## Selecting from point defects in crystals that contain nitrogen by defect formation energy

This section searches 8 point defects in crystals that contain nitrogen for a defect formation energy of 3.320 eV, with a tolerance of 0.300 eV. We compute the defect formation energy of one candidate after another with PET-OMat-S in UPET 0.3.1.

Previous calculations provide the outward shift of the neighbours of all candidates, and the following table summarizes them.

| candidate | crystal structure | defect | mean outward shift of neighbours (Å) |
|---|---|---|---|
| NbW2CN2 | P-6m2 | W vacancy, cell of 23 atoms | 0.070 |
| Al2GaB3N6 | P31m | B vacancy, cell of 35 atoms | −0.032 |
| HfTaCN | R3m | N vacancy, cell of 27 atoms | 0.027 |
| AlGaIn2N4 | Pm | Al-on-Ga antisite, cell of 32 atoms | −0.058 |
| Hf2TiCN2 | P-3m1 | Hf vacancy, cell of 23 atoms | 0.085 |
| Sc6AlInN8 | P2/m | Sc vacancy (site 1 of 4), cell of 31 atoms | 0.129 |
| Al2GaIn3N6 | P3m1 | Al-on-In antisite (site 3 of 3), cell of 36 atoms | −0.213 |
| YScN2 | P4/mmm | Sc-on-Y antisite, cell of 32 atoms | −0.058 |

Earlier calculations on point defects in crystals that contain nitrogen reveal a trend: the crystals with a larger outward shift of the neighbours mostly show a higher defect formation energy as well. The search follows this trend.

The search starts with the Al-on-Ga antisite in AlGaIn2N4. Its defect formation energy is −1.866 eV.

We are below the target and move to the Hf vacancy in Hf2TiCN2, whose outward shift of the neighbours of 0.085 Å is larger. This gives 5.219 eV.

The last two results, joined by a straight line, point to an outward shift of the neighbours of about 0.047 Å. Of the candidates left, the N vacancy in HfTaCN (0.027 Å) comes closest, and its calculation returns 2.172 eV.

From a linear estimate through the last two points, the target requires an outward shift of the neighbours near 0.049 Å. The nearest remaining candidate is the W vacancy in NbW2CN2, at 0.070 Å, which gives 2.626 eV.

This search does not reach its target of 3.320 eV. After four runs, the results and the guiding rule confine the outward shift of the neighbours of the wanted crystal to values between 0.070 Å and 0.085 Å, a range that no untried candidate occupies. The value nearest to it is 2.626 eV, obtained for the W vacancy in NbW2CN2.